**Tuning the mean nearest-neighbour distance of Ta3NbNi8 (P3m1) by changing the shear strain between [0001] and [1-100]**

In this example, the question is at which shear strain between [0001] and [1-100] the mean nearest-neighbour distance of Ta3NbNi8 (P3m1) reaches 2.4648 Å, within 0.0010 Å. To answer it, we run calculations with PBEsol in VASP. Keep in mind that runs can only be done at the following settings: 0, +1.5, +3 and +4.5 %.

To begin, a run at 0 % yields 2.4714 Å.
With the first run at the end of the range and its value too high, the settings on one side are all that is left. The run with +1.5 % gives 2.4643 Å.
This result is close enough to the target of 2.4648 Å, and the search stops here after two runs.
For a finer answer, interpolation between the runs puts exactly 2.4648 Å at roughly +1.39 %.